Which of 8 crystals that contain boron has a net spin moment per atom of 0.401 μB, within 0.009 μB? We answer this by calculating the net spin moment per atom of one candidate after another with PW91 in SIESTA. Structural relaxation had been carried out with PBEsol before the present calculations.

The following table lists the density of states near the Fermi level of the candidates, taken from earlier calculations.

| candidate | DOS within 0.2 eV of the Fermi level (states/eV per atom) |
|---|---|
| Al2FeB6 (C2/m) | 0.2 |
| Fe3CoB4 (Pm) | 0.7 |
| FeB (Pnma) | 0.8 |
| TiBO3 (R-3c) | 0.6 |
| MnCoNi2B2 (Fmm2) | 0.8 |
| VBO3 (R-3c) | 0.4 |
| MnAl2B6 (C2/m) | 0.2 |
| ScFeBC (P4mm) | 0.6 |

Among crystals that contain boron, a higher density of states near the Fermi level mostly goes with a larger net spin moment per atom, according to earlier results. The search uses this trend.

1. The first candidate is MnAl2B6, with a calculated net spin moment per atom of 0.258 μB.
2. The value is too low. We therefore turn to VBO3, whose density of states near the Fermi level is higher at 0.4 states/eV per atom, and obtain 0.400 μB.

The search is thus complete after two runs, with this crystal as the result.